At which biaxial strain in the (001) plane does the band gap of ZrHfO4 (Cmmm) come to 6.566 eV? We accept results within 0.010 eV. The calculations use GLLB-SC in GPAW. The structures used here come from an earlier relaxation with PBE. The runs are limited to 0, +0.5, +1 and +1.5 %.

We start at 0 %. The result is 6.592 eV.

The search started at one end of the range, and the result was too high. That leaves only the settings on one side. I chose +1 % for the next run. The result was 6.469 eV.

The target lies between the results at 0 % and +1 %. So the next run is at +0.5 %, between the two. It gives 6.529 eV.

0 % and +0.5 % are neighbouring settings. Their results enclose the target of 6.566 eV. Still, both miss the tolerance. The nearer result is for 0 %, at 6.592 eV. A straight line between them meets the target at about +0.21 %.